Search over 8 films with (11-20) faces. Target surface energy: 1.981 J/m² within 0.070 J/m². Each candidate is a separate r2SCAN calculation in the unnamed plane-wave code. Earlier calculations give the mean nearest-neighbour distance for every candidate. These values are listed here.

| candidate | crystal structure | film | mean nearest-neighbour distance (Å) |
|---|---|---|---|
| CaSiGe(11-20) | R3m | 11.8 Å | 2.605 |
| TiAl4(11-20) | R-3m | 5.9 Å | 2.725 |
| ScInO3(11-20) | R3c | 8.1 Å | 2.046 |
| ScTe(11-20) | NiAs type | 10.1 Å | 2.870 |
| TiMoC2(11-20) | P-6m2 | 7.1 Å | 2.017 |
| Zn4SeS3(11-20) | P3m1 | 3.8 Å | 2.262 |
| ScInCdO4(11-20) | R3m | 8.5 Å | 2.082 |
| BeCdHgSe3(11-20) | P3m1 | 6.1 Å | 2.405 |

The search relies on earlier results for films with (11-20) faces. In these, the surface energy is mostly lower where the mean nearest-neighbour distance is larger.

Starting candidate: ScInCdO4(11-20), with 1.132 J/m².

Too low. So the next pick has a smaller mean nearest-neighbour distance. TiMoC2(11-20), with 2.017 Å, gives 2.303 J/m².

Linear estimate from the last two results: mean nearest-neighbour distance of about 2.035 Å. Nearest remaining candidate: ScInO3(11-20), 2.046 Å. Result: 1.550 J/m².

Search closed with no hit. Lower bound on mean nearest-neighbour distance: 2.017 Å. Upper bound: 2.046 Å. Both come from the results so far and the rule behind the search. The untried candidates all lie outside these bounds. Nearest result: TiMoC2(11-20), 2.303 J/m².